The aim is to identify, among 8 crystals that contain calcium, one with a density of 3.57 g/cm³ (within 0.10 g/cm³), calculating candidates one after another with r2SCAN in GPAW.

The table that follows gives the mean atomic mass of each candidate, known in advance.

```
candidate	mean atomic mass (u)
CaMgS2 (P4/mmm)	32
CaAl2 (cubic Laves)	31
BaCaPd4P4 (I4/mmm)	73
CaGeO3 (Pnma)	32
SrCaSi4 (P2/c)	40
CaTe (P6_3/mmc)	84
Ca2LiGa (Heusler)	39
Sr2CaN2 (I4/mmm)	49
```

For crystals that contain calcium, earlier results indicate that the density is mostly higher where the mean atomic mass is higher. This relation was used to choose candidates. To begin, SrCaSi4 is taken, giving a density of 3.05 g/cm³. Since the value is below the target, the next choice is Sr2CaN2, whose mean atomic mass is higher at 49 u. The result is 3.61 g/cm³. This matches 3.57 g/cm³ within the tolerance, and the search ends with this crystal.